## Finding the right strain along [0001] under uniaxial stress for a chosen phonon-limited hole mobility at 300 K in GaAlP2 (P3m1)

The question here is which strain along [0001] under uniaxial stress brings the phonon-limited hole mobility at 300 K of GaAlP2 (P3m1) to 153.05 cm²/(V s), within 1.00 cm²/(V s). We answer it with PBEsol calculations in Quantum ESPRESSO 7.5. Mobilities combine HSE06 bands (VASP) with GGA electron–phonon couplings (Quantum ESPRESSO). The possible settings are -2, -1, 0, +1 and +2 %. Runs at other values are not an option.

To begin with, a run at +1 % gives 169.63 cm²/(V s). That is too high, and a single run does not show which way to go, so the next run is at -1 %. It gives 152.68 cm²/(V s). That is within the tolerance, so the search ends here after two runs. An interpolation between the runs suggests that exactly 153.05 cm²/(V s) would come at about -0.96 %.